## The band gap of crystals that contain mercury: locating a target value

The task is to find, among 9 crystals that contain mercury, a crystal whose band gap is 0.290 eV. A deviation of 0.060 eV is allowed. The calculations use r2SCAN in the unnamed code, one crystal after another. The structures used here come from an earlier relaxation with PBE.

The table lists the known mean atomic mass of each candidate.

| candidate | structure | mean atomic mass (u) |
|---|---|---|
| Cd3HgO4 | C2/m | 75.2 |
| Cd3Hg2SeS4 | R3m | 94.6 |
| GdMgHgPt | F-43m | 144.3 |
| CaMg2HgS4 | R3m | 52.2 |
| HgSiN2 | P3m1 | 64.2 |
| Mg2CdHgSe4 | Pmm2 | 84.7 |
| GdCdHgPt | F-43m | 166.3 |
| ZnCd4Hg3Se8 | Cm | 109.3 |
| MgZnCdHgSe4 | Aem2 | 89.8 |

To choose, we look at earlier results for crystals that contain mercury. There, a smaller band gap mostly goes with a higher mean atomic mass.

The search begins with GdCdHgPt, which gives 0.000 eV. The value falls short of the target. Next is GdMgHgPt, with a lower mean atomic mass, namely 144.3 u. The calculation gives 0.000 eV. The result lies below the target. So we turn to ZnCd4Hg3Se8, which has a lower mean atomic mass of 109.3 u. Its value is 0.330 eV. The search ends here, since this crystal is the one we looked for.